## Effective electron mass among crystals that contain silicon

Out of 14 crystals that contain silicon, which one has an effective electron mass of 0.320 mₑ (within 0.010 mₑ)? To find out, we calculated the effective electron mass for the candidates one after the other, using LDA in CP2K. The structures we used were relaxed beforehand with a different method, r2SCAN.

We start from the band gaps of the candidates, which were calculated before:

| candidate | structure | band gap (eV) |
|---|---|---|
| ZrSi3GeSnN8 | R3m | 1.0 |
| SiGe5N8 | Pm | 2.7 |
| Zn3SiGe2C3S3 | P31c | 1.4 |
| ZrZn4SiGeSnN8 | P1 | 1.9 |
| SiGe5N8 | I-4 | 2.4 |
| Si11Ge | P3m1 | 0.4 |
| Si7Ge3 | R3m | 0.5 |
| Si5GeN8 | I-4 | 3.6 |
| Si8Ge7C | C2 | 0.4 |
| Si4Ge5Sn | Cm | 0.3 |
| Si2GeSn3N8 | Pm | 1.5 |
| Si7GeSn2 | Cm | 0.3 |
| ZrSi4GeN8 | I-4 | 2.4 |
| Zr2Zn4SiGeN8 | P1 | 2.3 |

Previous results for crystals that contain silicon suggest that the band gap and the effective electron mass tend to rise together: a larger band gap mostly means a larger effective electron mass. We let this guide our choice.

1. We started with Si4Ge5Sn, which gives 0.227 mₑ.
2. That falls short of the target. Moving to a larger band gap, we tried ZrSi3GeSnN8 at 1.0 eV, which gives 0.233 mₑ.
3. This is lower than we want, so we went to ZrZn4SiGeSnN8, whose band gap of 1.9 eV is larger. We get 0.273 mₑ.
4. Following a straight line through the last two points, the target should be at a band gap of roughly 3.0 eV. SiGe5N8 (Pm) (2.7 eV) is the closest remaining candidate, and it gives 0.318 mₑ.

Since this is within the tolerance of the target, we can stop here.